For C (diamond), the share of C replaced by Ge giving a lattice parameter a of 3.5995 Å within 0.1000 Å is sought by calculation (GFN1-xTB, tblite 0.8.0). Runs can be set up at 0, 12.5, 62.5, 87.5 and 100 %. Intermediate settings are not possible.

At 12.5 % the first run gives 3.8500 Å. Result too high, direction unknown from one point. Run at 87.5 % gives 5.5406 Å.

A linear estimate gives about 1 %. Run at 0 %, nearest possible: 3.5445 Å. The target was 3.5995 Å, and this result is within tolerance. Done.